### Adjustment of biaxial strain in the (0001) plane to reach a target volume per atom in MgCdS2 (R-3m)

The search concerns MgCdS2 (R-3m) and asks which biaxial strain in the (0001) plane brings its volume per atom to 19.23 Å³, within 0.04 Å³. The answer is obtained from PET-OMat-S calculations in UPET 0.3.1. Calculations are available only at -1.5, -0.75, 0, +0.75 and +1.5 %.

Initially, a run is made at 0 %. It returns 19.42 Å³. Because stretching a crystal usually gives it more volume, a value that is too high points to -1.5 % as the next setting. This run gives 19.05 Å³. On a linear estimate from the last two points, the target would be met at about -0.77 %. A run at -0.75 %, the nearest setting available, gives 19.23 Å³. The value is thus close enough to the target of 19.23 Å³, and the search concludes.